The film height of SnSeS (single layer) as a function of biaxial strain in its plane

The goal is a film height of 3.18 Å for SnSeS (single layer), within 0.01 Å. We vary the biaxial strain in its plane and calculate with LDA in the unnamed plane-wave code. Calculations are available only at 0, +0.75, +1.5 and +3 %.

Run one uses +3 % and gives 3.14 Å. The search began at an end of the available settings. That result falls short of the target. The next candidate is +0.75 %, on the only side left. It yields 3.20 Å. Drawing a straight line through the last two results points to about +1.50 %. At the nearest setting, +1.5 %, the result is 3.18 Å. The result lies within the tolerance. The search ends after three runs.